This section determines, by MACE-MPA-0 calculations in MACE, the share of P replaced by As that brings the lattice parameter a of InP (zinc blende) to 5.981 Å within 0.010 Å. The set of permitted settings is restricted to 0, 25, 50, 75 and 100 %.

Starting at 50 %, the result is 6.079 Å.

The value exceeds the target, and the direction of the dependence is not yet known. A second run at 0 % gives 5.979 Å. The result lies within the tolerance, so the search ends here.